Uniaxial stress of La2O3 (P-3m1) as a function of strain along [1-100] under uniaxial stress

The question is which strain along [1-100] under uniaxial stress brings the uniaxial stress of La2O3 (P-3m1) to 0.646 GPa, with a tolerance of 0.100 GPa. It is answered with PBE calculations in the unnamed plane-wave code. No runs can be made at settings other than -2, -1, +1 and +2 %.

The search begins at −2 %, which gives −1.593 GPa.
The last result is too low. Given that more stretching needs more tensile stress, the search moves to −1 %. This setting yields −0.736 GPa.
Fitting a straight line to the last two results puts the target near +0.6 %. The run is made at +1 %, the nearest available setting, giving 0.674 GPa.
This is within the tolerance, and the search ends here.